To find a crystal among 13 crystals that contain tungsten whose density of states near the Fermi level equals 0.96 states/eV per atom within 0.03 states/eV per atom, we calculated the density of states near the Fermi level candidate by candidate using SCAN in VASP 6.6.1. Structural relaxation had been carried out separately with PBEsol before the properties were computed.

The mean atomic mass of each candidate is already known and is listed in the following table.

| candidate | structure | mean atomic mass (u) |
|---|---|---|
| Al4Ni2W3 | C222 | 86.31 |
| TiCuW2 | R3m | 119.77 |
| HfVWC2 | R3m | 87.46 |
| HfTa3WC5 | Imm2 | 96.52 |
| TaWC2 | R-3m | 97.20 |
| Ta3VWC5 | Imm2 | 83.77 |
| KCuWN2 | P-4m2 | 62.90 |
| TiWO5 | Amm2 | 44.53 |
| Sr2ReWO6 | Fm-3m | 64.13 |
| TiWCN | R3m | 64.43 |
| Ta2WMo2 | Fmmm | 147.53 |
| CrWSe6 | P4/mmm | 88.71 |
| MnW | R-3m | 119.39 |

Earlier results for crystals that contain tungsten link a higher mean atomic mass to a higher density of states near the Fermi level in most cases, and this tendency served as a guide in choosing among them.

For the first candidate, Al4Ni2W3, we obtain a density of states near the Fermi level of 0.70 states/eV per atom. This is below the target, so we turned to a crystal with a higher mean atomic mass, namely TiCuW2 (119.77 u), which gives 1.02 states/eV per atom. Going by a linear estimate through the last two results, the target lies at a mean atomic mass near 113.50 u. Among the remaining crystals, MnW is closest with 119.39 u, and it gives 0.97 states/eV per atom. This crystal is therefore the one sought, and the search ended after three runs.